Among 10 crystals that contain hafnium, we search for one with a band gap of 0.89 eV within 0.04 eV, calculating each candidate separately with LDA in Quantum ESPRESSO. The calculations used crystal structures that had been relaxed beforehand with PBE+D3(BJ).

Below, the table lists the mean atomic mass of each candidate, which is already known.

| candidate | structure | mean atomic mass (u) |
|---|---|---|
| ZrHfNbTe6 | P3m1 | 125.36 |
| HfTiCl8 | P-1 | 51.00 |
| Hf2TeSe3 | P3m1 | 120.25 |
| Hf2PtSnS8 | P2/m | 77.27 |
| HfWMo2Se3S5 | Pm | 79.29 |
| HfTi3N4Cl4 | Cmm2 | 43.33 |
| HfSn4S10 | P-3m1 | 64.93 |
| HfSnSe2S2 | P3m1 | 86.54 |
| Hf3Se5S | P3m1 | 106.93 |
| HfTa2SeS5 | P3m1 | 86.63 |

The next candidate was chosen using a trend from earlier results for crystals that contain hafnium: a higher mean atomic mass mostly goes with a smaller band gap. We start with HfSnSe2S2, which gives a band gap of 0.51 eV. The value lies below the target. The next candidate, Hf2PtSnS8, has a lower mean atomic mass of 77.27 u and gives 0.55 eV. Too low, so a crystal with a lower mean atomic mass is tried: HfSn4S10, at 64.93 u, which gives 0.90 eV. This crystal is therefore the one the search was looking for.